AlN (P6_3/mmc): vary biaxial strain in the (10-10) plane until the minimum optical phonon frequency is 155.9 cm⁻¹ (tolerance 9.0 cm⁻¹). Calculated with r2SCAN using the unnamed code. Runs are available only at -1.5, -0.75, 0, +0.75 and +1.5 %.

At -1.5 %: 340.6 cm⁻¹.

Result of the first run is above the target. That run already sat at the limit of the range, so the search can only move one way. -0.75 % gives 298.8 cm⁻¹.

From a linear fit to the last two runs, target near +1.81 %. Closest setting +1.5 % gives 152.6 cm⁻¹.

That meets the tolerance. No further runs needed.